## Finding the biaxial strain in the (001) plane for a set volume per atom in Al2Ga2SiO8 (Cm)

This entry finds the biaxial strain in the (001) plane at which the volume per atom of Al2Ga2SiO8 (Cm) reaches 9.97 Å³, within 0.01 Å³. Calculations with PBEsol in VASP 6.6.1 supply each value. Runs are possible at -0.75, 0, +0.75 and +1.5 % only.

A first run at +0.75 % returns 10.17 Å³. So far the result is too high, and stretching a crystal usually gives it more volume. The next run therefore uses 0 % and yields 10.07 Å³.

A linear estimate from the last two runs puts the target near -0.75 %. The run at -0.75 %, the closest setting available, gives 9.97 Å³. The value falls within the tolerance of the target, which ends the search.

All runs appear below in the sequence in which they were carried out.

```
strain (%)  volume per atom (Å³)
0.75                       10.17
0                          10.07
-0.75                       9.97
```